The question addressed here is which biaxial strain in its plane gives AlGaTe2 (single layer) a minimum direct gap of 1.98 eV, to within 0.01 eV. Runs are carried out with PBEsol+SOC in GPAW. The crystal structures were relaxed beforehand with PBEsol, a different method from the one used for the values here. The set of permitted settings is limited to -1.6, -0.8, 0, +0.8 and +1.6 %, and any run must use one of these.

The first run, at 0 %, gives 1.92 eV. That is too low, but which way to go is not yet known from one run. A trial at -0.8 % gives 1.98 eV. The target is reached to within tolerance, and the search ends.